### Picking a crystal by its effective hole mass from crystals of four elements

Which of 11 crystals of four elements has an effective hole mass of 0.127 mₑ, within 0.010 mₑ? The effective hole mass is calculated with revPBE+D3(BJ) in CP2K, one candidate at a time. The calculations use structures relaxed previously with PBE. The band gap of each candidate is known from earlier calculations:

| candidate | structure | band gap (eV) |
|---|---|---|
| MgZnCd2Te4 | Cm | 1.089 |
| Al2GaIn2P5 | R3m | 1.021 |
| Zn2Cd3Se2S3 | Cm | 1.024 |
| Zn3Cd2Se2S3 | Cm | 1.241 |
| GaInSn2O6 | R3 | 0.867 |
| Zn4CdSe2S3 | Cm | 1.393 |
| AlGa2BAs4 | Pm | 0.509 |
| SrZnTeO | Cmcm | 1.430 |
| AlGaIn3P5 | Cm | 1.040 |
| SrMgTeO | Cmcm | 1.764 |
| SrCdTeO | Cmcm | 0.363 |

In earlier results for crystals of four elements, band gaps and effective hole masses mostly rise together: a larger band gap, a larger effective hole mass. The selection follows this trend.

SrMgTeO comes first and gives 0.531 mₑ. The value exceeds the target, so the next candidate has a smaller band gap. Zn4CdSe2S3, at 1.393 eV, gives 0.301 mₑ. The linear estimate is a band gap of about 1.112 eV. Of the remaining candidates, MgZnCd2Te4 comes closest with 1.089 eV, and it gives 0.231 mₑ. Linear estimate: band gap ≈ 0.637 eV. Closest remaining candidate: AlGa2BAs4, at 0.509 eV. Result: 0.122 mₑ. This is the crystal that was looked for. Total: four runs.